This section follows a search among 14 crystals of space group Cmmm for a Debye temperature of 354 K, within 10 K, in which the candidates are calculated one at a time with MACE-MPA-0 in MACE.

As a starting point, the following table lists the volume per atom for each candidate, as known from earlier calculations.

| candidate | volume per atom (Å³) |
|---|---|
| Ni2PdPt | 13.3 |
| MgNb2O6 | 12.0 |
| Ni3RuSi8 | 13.9 |
| Sc2TaNbO8 | 12.2 |
| ZrW | 18.8 |
| MgZnO2 | 12.8 |
| LaCo3Ni2 | 14.5 |
| Co3Cu | 11.2 |
| AlW7 | 15.8 |
| TiAl2W | 15.6 |
| Ti3NbN4 | 9.9 |
| HfWSi4 | 14.5 |
| ZnGe3O4 | 12.9 |
| NaSrSn2O6 | 13.5 |

Earlier results for crystals of space group Cmmm show that those with a larger volume per atom mostly have a lower Debye temperature. This guides the choice among the candidates.

A first calculation, for Ti3NbN4, gives 742 K. Being too high, this points towards a larger volume per atom. The candidate AlW7, with a volume per atom of 15.8 Å³, gives 347 K. That agrees with 354 K within the tolerance, so this crystal is the one we were looking for.